How to screen crystals that contain mercury for a target mean nearest-neighbour distance

Using PBEsol in VASP 6.6.1, we will calculate the mean nearest-neighbour distance of 14 crystals that contain mercury one by one until we find one at 2.469 Å, allowing a deviation of 0.020 Å.

To guide the choice, the table below gives the known mean atomic mass for every candidate.

| candidate | mean atomic mass (u) |
|---|---|
| Cs2HgO2 (I4/mmm) | 99.68 |
| InHgS2 (P6_3/mmc) | 94.88 |
| Cs2HgBiCl6 (P4/mmm) | 88.81 |
| Be3HgSeS3 (P3m1) | 50.35 |
| HgTe (P6_3/mmc) | 164.09 |
| AgHgPS3 (Cc) | 72.60 |
| MgHgS2 (P6_3mc) | 72.25 |
| Zn3CdHgS5 (R3m) | 66.94 |
| HgP2 (P6_3/mmc) | 87.51 |
| Al4FeHgSe8 (F-43m) | 71.15 |
| Hg4Se3S (Pm) | 133.92 |
| HgS (P6_3mc) | 116.33 |
| Li2HgSiTeSe3 (Cm) | 75.88 |
| MgZn2Hg3S6 (P3m1) | 79.10 |

Earlier results for crystals that contain mercury show that those with a higher mean atomic mass mostly have a larger mean nearest-neighbour distance. We can use this to guide the choice. Starting with HgP2, the calculation yields 2.573 Å. Because the result is too high, we choose MgHgS2, whose mean atomic mass of 72.25 u is lower. Its result is 2.477 Å. Here we have found the crystal we wanted, after two runs.